Going through crystals that contain silicon for one with the wanted volume per atom

Task: among 9 crystals that contain silicon, find one with a volume per atom of 15.10 Å³ to within 0.40 Å³. Candidates are calculated one after another with PBE in GPAW.

The mean atomic mass of each candidate is already known:

| candidate | structure | mean atomic mass (u) |
|---|---|---|
| ZrSi3C4 | P3m1 | 27.9 |
| HfPtSi2 | Pmma | 107.4 |
| CsRbSiF6 | F-43m | 40.1 |
| TaSi3Ge4 | Amm2 | 69.5 |
| ZrSi5Ge4C2 | Cm | 45.5 |
| NbSi2Ge4Pb | Pm | 80.8 |
| Si7Ge3C4 | Cm | 33.0 |
| Ti2CoSi | F-43m | 45.7 |
| Si3SnC4 | R3m | 31.4 |

For crystals that contain silicon, past results show mean atomic mass and volume per atom mostly rising together: a higher mean atomic mass, a larger volume per atom. That steers the search.

Run 1 is TaSi3Ge4, and the volume per atom comes out as 23.21 Å³.

Too high, so we chose ZrSi3C4, with a lower mean atomic mass of 27.9 u. It gives 11.92 Å³.

Drawing a straight line through the two latest points suggests a mean atomic mass near 39.6 u. So next is CsRbSiF6 (40.1 u): 19.42 Å³.

Linear estimate: a mean atomic mass of about 33.1 u. The nearest remaining candidate is Si7Ge3C4 at 33.0 u, which gives 14.44 Å³.

Wrapping up the search here. None of the candidates we haven't tried has a mean atomic mass between 33.0 u and 40.1 u, which is where the results so far and the guiding rule say the wanted crystal should be. Si7Ge3C4 came closest with 14.44 Å³.